This report follows a search among 13 crystals that contain tellurium. The target is a band gap of 0.877 eV within 0.060 eV, and we calculate each candidate with PBE+D3(BJ) in GPAW 26.7.0. Before these calculations, PBE relaxes all crystal structures. For every candidate, the mean atomic mass is known in advance. The table lists it.

| candidate | mean atomic mass (u) |
|---|---|
| Be2TeSe (P-4m2) | 56 |
| CdSnTe3 (R3m) | 123 |
| Cu3TeS3Cl (R3m) | 56 |
| ZnTeO4 (Pnma) | 43 |
| Zn4Te3Se (P3m1) | 90 |
| Sb4Te3Se3 (C2/m) | 111 |
| Ga6SbPTe4 (C2/m) | 90 |
| InCuTeS (I2_12_12_1) | 85 |
| ZnCd2Te3 (P6_3mc) | 112 |
| ZnHg2Te3 (Imm2) | 142 |
| Zn2TeS (P-4m2) | 73 |
| K2Hg3Ge2Te8 (C2) | 123 |
| Zn2Be2TeSe3 (Pmm2) | 64 |

For crystals that contain tellurium, earlier results show that the band gap mostly falls as the mean atomic mass rises, with a higher mean atomic mass giving a smaller band gap. This steers the search. First we calculate CdSnTe3 and obtain 0.000 eV. The result is too low, so we move to a crystal with a lower mean atomic mass: Zn2TeS, with 73 u. It gives 0.897 eV. With this result the crystal matches 0.877 eV, and the search stops after two runs.